This report tracks a search: we vary the biaxial strain in the (001) plane for TaAlO4 (I4_1md) until its effective electron mass reaches 1.31 mₑ within 0.01 mₑ, calculating with PBE in VASP. At present the workflow accepts just the settings -1.5, 0, +1.5 and +3 %.

The first result is 1.22 mₑ, at 0 %. We are below the target, but one result cannot show the direction. A second run at +1.5 % gives 1.15 mₑ. By a linear estimate, the target lies at about -1.9 %. The run at -1.5 %, the nearest available setting, gives 1.31 mₑ. The result matches 1.31 mₑ within the tolerance, and the search stops after three runs.